For 13 crystals that contain gold, the shear modulus is calculated successively with SevenNet-0 in SevenNet until one is found with a value of 13 GPa, within 1 GPa.

Previous calculations have established the volume per atom of each candidate, and these values are summarized in the table.

| candidate | volume per atom (Å³) |
|---|---|
| Cs2AgAuO2 (C2/m) | 31.85 |
| Au5PdSn6 (P-3m1) | 23.38 |
| FeAuSe2 (R3m) | 23.51 |
| Li2CuAuO2 (Fmmm) | 12.53 |
| Li4CuAgAu2O4 (Fmm2) | 13.14 |
| InCu4Au (F-43m) | 14.41 |
| CuAuSn8 (C222) | 25.46 |
| Au2PdPt (P2/m) | 16.80 |
| In6Co2CuAu3 (P2/m) | 20.75 |
| KAuSeO6 (P312) | 15.75 |
| InAuPdSn (P3m1) | 21.98 |
| AlAuSe2 (P6_3/mmc) | 24.03 |
| In2Au3SnBi3 (P3m1) | 27.73 |

The choice of candidates rests on earlier findings for crystals that contain gold, according to which their volumes per atom and shear moduli mostly vary in opposite directions. The first candidate is Au5PdSn6, and its shear modulus comes out at 9 GPa. This result is too low, so a crystal with a smaller volume per atom is taken next: In6Co2CuAu3, whose volume per atom is 20.75 Å³. It gives 17 GPa. According to a straight line through the two most recent results, the target corresponds to a volume per atom of about 22.06 Å³. The candidate closest to this value is InAuPdSn, with 21.98 Å³, and it produces 11 GPa. Taken together with the guiding rule, the results place the volume per atom of the desired crystal between 20.75 Å³ and 21.98 Å³, in keeping with the target of 13 GPa. No candidate yet to be examined has a volume per atom in this range, and the search therefore concluded without a result. Of the crystals computed, InAuPdSn came closest, with 11 GPa.